**Determination of the share of Hg replaced by Mg that gave Hg2GeSe4 (I-4) the wanted band gap**

For Hg2GeSe4 (I-4), the share of Hg replaced by Mg was sought at which the band gap equalled 1.29 eV to within 0.05 eV. All runs used optB88-vdW in SIESTA. Runs were possible only at 0, 25, 50, 75 and 100 %.

A first calculation at 0 % returned 0.26 eV.

Since the first run was already at the limit of the range and gave too low a value, the remaining settings all lay in one direction. 50 % was selected next. Result: 0.68 eV.

The last step went the right way but not far enough, so the next run was at 75 %. It gave 0.85 eV.

The result moved toward the target without reaching it. The search continued to 100 %, which gave 1.26 eV.

The tolerance was met, and the search ended here.